### Finding the biaxial strain in the (11-20) plane that sets the minimum direct gap of Zn2CdS3 (P3m1)

For Zn2CdS3 (P3m1), the biaxial strain in the (11-20) plane is varied until the minimum direct gap lies within 0.010 eV of 1.201 eV. The minimum direct gap at each setting is calculated with LDA in GPAW. Crystal structures were taken from earlier PBEsol relaxations. Runs are available only at 0, +0.8, +1.6 and +2.4 %.

A first calculation at 0 % yields 1.276 eV.

With the first run at an end of the range and its result too high, the remaining candidates lie on one side. +0.8 % is run next and gives 1.196 eV.

The result matches the target of 1.201 eV within the tolerance, so the search stops after two runs.